At which biaxial strain in the (0001) plane does the volume per atom of YOs2 (P6_3/mmc) reach 17.664 Å³, within 0.020 Å³? To answer this, calculations with PET-OMAD-S in UPET are run at several settings. For this question we are restricted to runs at 0, +1.2, +2.4 and +3.6 %.

The first run, at +2.4 %, gives 17.827 Å³.

The result up to this point is too high. It is known that stretching a crystal usually gives it more volume, so the setting has to be shifted accordingly, and with +1.2 % the calculation gives 17.674 Å³. That is within the tolerance around the target of 17.664 Å³, which brings the search to an end.